The question is at which strain along [100] under uniaxial stress the volume per atom of ScNbH2 (Pmmm) reaches 11.75 Å³, within 0.01 Å³. It is answered by calculations with PBE in VASP 6.6.1. At settings other than 0, +0.8, +1.6 and +2.4 %, no runs could be done.

A first run is made at +2.4 %. It gives 11.81 Å³.

The current result is too high, and stretching a crystal usually gives it more volume. This fixes the side on which the next setting is chosen. At +1.6 % the calculation gives 11.75 Å³. At +1.6 % the value is 11.75 Å³, which satisfies the target. In all, two runs were required.